The search determines the strain along [111] under uniaxial stress at which the maximum zone-centre phonon frequency without LO shift of PbSe (rock salt) reaches 39.22 cm⁻¹ to within 1.00 cm⁻¹, using r2SCAN calculations in the unnamed code. The runs are restricted to -3.6, -2.4, -1.2 and 0 %.

Initially, at 0 %, the value is 29.63 cm⁻¹. With the first run at the end of the range already too low, the remaining candidates lie on one side. Of these, -2.4 % comes next and gives 46.36 cm⁻¹. A straight line through the last two runs reaches the target at about -1.4 %, and the nearest available setting, -1.2 %, gives 39.30 cm⁻¹. The target of 39.22 cm⁻¹ is thus met within the tolerance.